Our goal was a mean nearest-neighbour distance of 2.659 Å, within 0.001 Å, for MgZnTe2 (P3m1). The question was which thickness of a film with (11-20) faces gave this, and we found out by calculation with PET-MAD-S 1.6 in UPET 0.3.1. We could only run calculations at 6.7, 8.9, 11.2 and 13.4 Å, so we limited the search to these settings.

We started at 8.9 Å and got 2.644 Å.

The result was too low. With only one point we could not know which way to go, so a second run at 6.7 Å followed. It gave 2.640 Å.

That step took us away from the target. We went the other way, to 13.4 Å, and got 2.659 Å.

That was close enough, and the search ended here.